**The ionisation energy of films that contain indium and the search for a specified value**

The task is to identify which of 11 films that contain indium has an ionisation energy of 5.713 eV, within 0.030 eV. The ionisation energy is calculated with r2SCAN in VASP, one candidate at a time. Prior to these calculations, all structures were relaxed with PBE.

The band gap of each candidate is known from earlier calculations and is listed below.

| candidate | crystal structure | film | band gap (eV) |
|---|---|---|---|
| In3SbAsP(100) | Imm2 | 11.1 Å | 0.699 |
| AlInSbAs(11-20) | R3m | 8.8 Å | 1.210 |
| GaInN2(010) | Cm | 5.1 Å | 0.828 |
| GaInSbP(11-20) | P3m1 | 6.4 Å | 0.515 |
| GaInTe2(11-20) | R-3m | 4.3 Å | 0.823 |
| AlIn2AsP2(010) | Imm2 | 12.4 Å | 1.579 |
| In5As2P3(11-20) | R3m | 8.6 Å | 1.339 |
| AlIn4As3P2(11-20) | R3m | 4.2 Å | 2.060 |
| AlInP2(11-20) | R3m | 10.1 Å | 1.419 |
| InP(110) | zinc blende | 6.3 Å | 0.959 |
| GaIn2Sb3(100) | I-4m2 | 9.2 Å | 0.705 |

Among films that contain indium, a larger band gap has in earlier results mostly gone with a higher ionisation energy, and the selection is guided accordingly.

The search begins with GaInTe2(11-20), which gives 5.545 eV. This is too low, so a crystal with a larger band gap is taken next. The choice is InP(110), with a band gap of 0.959 eV, and it gives 5.435 eV. Contrary to expectation, the result for InP(110) moves away from the target. Since the band gap does not account for everything, the search is continued. Since the result is too low, the search moves to a larger band gap. The candidate AlInP2(11-20), whose band gap is 1.419 eV, gives 5.693 eV. This crystal therefore meets the target of 5.713 eV, and the search concludes after three runs.